Target: a volume per atom of 14.53 Å³ ± 0.20 Å³ for MgZn5O6 (Cm). The setting varied is share of Zn replaced by Cd, and each run is a SevenNet-0 calculation in SevenNet 0.13.0. The available settings are limited to 0, 40, 60, 80 and 100 %.

Run 1 is at 100 % and gives 16.17 Å³. The first run used a setting at one end of the available range, and its value was too high. Only settings on one side therefore remain, and the next is 60 %, which gives 14.53 Å³. This meets the target within the tolerance, and the search finished after two runs.